## Solution: picking one of the crystals of two elements with a set extinction coefficient at 193 nm

Sought is a crystal among 11 crystals of two elements whose extinction coefficient at 193 nm lies within 0.1 of 1.4. Calculations use r2SCAN+rVV10 in VASP, one candidate after another.

Earlier calculations give the following values of band gap for the candidates.

```
candidate,structure,band gap (eV)
NbPt,CsCl type,0.0
Se2C,Cmce,2.0
Se2C,CdI2 type,0.0
Te2C,Cmce,0.6
TaPt,CsCl type,0.0
Mg2C3,Pnnm,1.9
PbO2,rutile,0.0
V2O3,R-3c,0.0
Sn2O3,R-3,2.6
TiIr,CsCl type,0.0
CdS,rock salt,0.7
```

Guide for the choice: in earlier results for crystals of two elements, the extinction coefficient at 193 nm is mostly lower where the band gap is larger.

The first candidate is TaPt, with an extinction coefficient at 193 nm of 2.8. Above the target: a larger band gap is needed, and Mg2C3, at 1.9 eV, gives 0.9. To bring the value up, CdS is taken next, since its band gap is smaller (0.7 eV). The result is 1.9. Based on the results so far and the search rule, the band gap of the wanted crystal should lie between 0.7 eV and 1.9 eV. None of the untried candidates has a value there, so the search stops without a result. The closest value, 0.9, belongs to Mg2C3.